**Selection from iodine-doped crystals for a given substitution energy**

13 iodine-doped crystals are candidates. Target substitution energy: 2.3 eV, within 0.1 eV. Each is calculated in turn with rVV10 in the unnamed plane-wave code.

The table gives the change in volume per atom of each candidate, taken from earlier calculations.

\begin{tabular}{lrrr}
\hline
candidate & crystal structure & defect & change in volume (\%) \\
\hline
Sc2GeSb2Te7 & P3m1 & I-doped, cell of 36 atoms & 0.865 \\
VWTe2Se2 & P-6m2 & I-doped, cell of 24 atoms & 0.039 \\
Zr2Hf3SeS9 & Cm & I-doped, cell of 30 atoms & 2.889 \\
HfSe2 & CdI2 type & I-doped, cell of 27 atoms & 1.616 \\
TaSe2 & P6\_3/mmc & I-doped, cell of 24 atoms & 1.857 \\
Hf2PtS6 & P-3m1 & I-doped, cell of 36 atoms & 2.147 \\
Bi3Se4 & R-3m & I-doped, cell of 28 atoms & 2.180 \\
Hf3Te4S2 & P3m1 & I-doped, cell of 36 atoms & -0.111 \\
WMoS4 & P-6m2 & I-doped, cell of 24 atoms & 3.405 \\
TaWMo2S8 & Pmm2 & I-doped, cell of 24 atoms & 1.921 \\
SnSb2Te4 & R-3m & I-doped, cell of 28 atoms & 1.496 \\
MoS2 & R3m & I-doped, cell of 48 atoms & 2.306 \\
GeS2 & P4\_2/nmc & I-doped, cell of 24 atoms & 5.593 \\
\hline
\end{tabular}

Earlier results for iodine-doped crystals show that those with a larger change in volume per atom mostly have a higher substitution energy. This guides the choice.

I-doped Hf3Te4S2 first: -0.6 eV. That is too low, so the next candidate has a larger change in volume per atom: I-doped WMoS4, with 3.405 %. It gives 2.3 eV. That meets the target. The search ends with this crystal after two runs.